Calculations with PET-MAD-S 1.6 (UPET) were used to establish which thickness of a film with (001) faces brings the mean nearest-neighbour distance of InN (rock salt) to 2.312 Å, with a tolerance of 0.001 Å. Only the settings 4.6, 9.3, 13.9 and 18.6 Å were accessible in the calculations.

A value of 2.316 Å is obtained in the first run, at 18.6 Å.

At the outermost setting the value already exceeded the target, which leaves settings on one side only. Of these, 13.9 Å is run next, with a result of 2.312 Å. Since this is within the tolerance, no further runs are needed, and the search is complete after two runs.